Search over the pressure for InGaZnO4 (R3m), target minimum direct gap 1.509 eV, tolerance 0.010 eV. Method PBEsol, program SIESTA 5.4.2. All structures had been relaxed with r2SCAN prior to the calculations. The calculations can be done at 0, 2.5, 5 and 10 GPa and at no other settings.

Starting at 0 GPa, the result is 1.306 eV. The starting setting was the end of the available range, and its value was too low. The search can move in one direction only. Next: 2.5 GPa, giving 1.360 eV.

A linear estimate gives about 9.4 GPa. Run at 10 GPa, nearest possible: 1.508 eV. That meets the target 1.509 eV within tolerance. Search stopped after three runs.